Target: a defect formation energy of 5.4 eV, within 0.2 eV, among 16 indium vacancies. Each candidate is calculated in turn with MACE-MPA-0+D3(BJ) in MACE 0.3.16. Each candidate's outward shift of the neighbours, as obtained in earlier calculations, is given in the table.

| candidate | crystal structure | defect | mean outward shift of neighbours (Å) |
|---|---|---|---|
| Sc3AlIn2N6 | P4mm | In vacancy (site 2 of 2), cell of 47 atoms | 0.037 |
| InAs | zinc blende | In vacancy, cell of 31 atoms | -0.329 |
| GaIn3Se3S | P3m1 | In vacancy (next to 1 In and 3 Se), cell of 31 atoms | -0.769 |
| YInO3 | R32 | In vacancy, cell of 29 atoms | 0.275 |
| ScInN2 | Amm2 | In vacancy (site 2 of 3), cell of 23 atoms | 0.082 |
| AlIn6P7 | I-4m2 | In vacancy (site 2 of 3), cell of 27 atoms | -0.416 |
| In3AsP2 | P3m1 | In vacancy (next to 3 As and 1 P), cell of 23 atoms | -0.340 |
| GaIn3Te4 | P3m1 | In vacancy (site 1 of 3), cell of 31 atoms | -0.597 |
| GaIn3Se4 | P3m1 | In vacancy (site 2 of 3), cell of 31 atoms | -0.413 |
| GaInS2 | P-6m2 | In vacancy, cell of 31 atoms | -0.755 |
| AlGaInN3 | Imm2 | In vacancy, cell of 29 atoms | 0.032 |
| In5Sb2P3 | Cm | In vacancy (site 4 of 5), cell of 29 atoms | -0.331 |
| Ga3In4As7 | R3m | In vacancy (site 2 of 4), cell of 41 atoms | -0.450 |
| InCuO2 | P6_3/mmc | In vacancy, cell of 31 atoms | 0.151 |
| InAlN2 | Pmc2_1 | In vacancy, cell of 31 atoms | 0.174 |
| Al3In2SbAs4 | R3m | In vacancy (next to 3 As and 1 Sb), cell of 29 atoms | -0.414 |

Earlier results for indium vacancies show that those with a larger outward shift of the neighbours mostly have a higher defect formation energy, which guides the choice. The defect formation energy of the In vacancy in AlIn6P7, the first candidate, comes out as 3.6 eV. The value is below the target. A candidate with a larger outward shift of the neighbours, the In vacancy in AlGaInN3 at 0.032 Å, gives 5.6 eV. This crystal satisfies the target within tolerance and is the one sought.